The aim is to find the pressure at which the change in volume per atom of Zr2HfNb2N5 (R3m) reaches −5.17 %, within 0.20 %. This is determined by calculations with PBE in the unnamed plane-wave code. No settings other than 4, 8, 12 and 16 GPa are accessible in the calculations.

Starting at 12 GPa gave −3.96 %. The value exceeds the target, and with a single point the direction of change is unknown. A second calculation at 8 GPa gave −2.73 %. A straight line through the last two runs reaches the target at about 15.9 GPa. The nearest available setting, 16 GPa, gave −5.12 %. This lies within the tolerance, and the search was completed.